The aim was a lattice parameter b of 5.7821 Å for SrHfSnPbO6 (Pmmm), within 0.0060 Å, by adjusting the pressure. All runs were MACE-MPA-0 calculations in MACE 0.3.16. The calculations can only be run at 0, 3, 6, 9 and 12 GPa.

I started at 0 GPa, which gave 5.8163 Å.

Because pressure usually shortens the lattice parameters, a value that is too high tells you which side of the range to search. I therefore went to 3 GPa and got 5.7793 Å.

That falls within the tolerance, so no further runs were needed.